We search among 11 crystals of space group P3m1 for a crystal with an elastic constant C11 of 107.18 GPa, within 3.00 GPa. We calculate the elastic constant C11 for one candidate at a time with Stillinger-Weber in LAMMPS. Earlier calculations provide the mean nearest-neighbour distance of each candidate, listed in the following table.

```json
[
  {"candidate": "Cd4SeS3", "mean nearest-neighbour distance (Å)": 2.5348},
  {"candidate": "Zn5HgS6", "mean nearest-neighbour distance (Å)": 2.3496},
  {"candidate": "Zn3CdTe2Se2", "mean nearest-neighbour distance (Å)": 2.5518},
  {"candidate": "Zn3Hg3Te4Se2", "mean nearest-neighbour distance (Å)": 2.6167},
  {"candidate": "Zn5HgTeSe5", "mean nearest-neighbour distance (Å)": 2.4830},
  {"candidate": "Cd3HgTe3S", "mean nearest-neighbour distance (Å)": 2.6910},
  {"candidate": "Zn2Cd3HgS6", "mean nearest-neighbour distance (Å)": 2.4286},
  {"candidate": "Zn5HgTe3S3", "mean nearest-neighbour distance (Å)": 2.4770},
  {"candidate": "Hg6TeSe3S2", "mean nearest-neighbour distance (Å)": 2.5982},
  {"candidate": "Zn2SeS", "mean nearest-neighbour distance (Å)": 2.3827},
  {"candidate": "Zn2CdTeS2", "mean nearest-neighbour distance (Å)": 2.4487}
]
```

The choice of candidates follows a trend seen in earlier results for crystals of space group P3m1. In these, a larger mean nearest-neighbour distance usually comes with a lower elastic constant C11.

1. Zn2CdTeS2 comes first, with a calculated elastic constant C11 of 154.22 GPa.
2. A larger mean nearest-neighbour distance should lower the result, so we calculate Zn3Hg3Te4Se2, with 2.6167 Å, and find 68.33 GPa.
3. A linear estimate from the last two results places the target near a mean nearest-neighbour distance of 2.5407 Å. The nearest remaining candidate, Cd4SeS3 with 2.5348 Å, yields 112.66 GPa.
4. A straight line through the last two results puts the target at a mean nearest-neighbour distance of about 2.5449 Å. Of the remaining candidates, Zn3CdTe2Se2 comes closest (2.5518 Å) and gives 104.99 GPa.

This crystal is therefore the one we look for, and the search ends.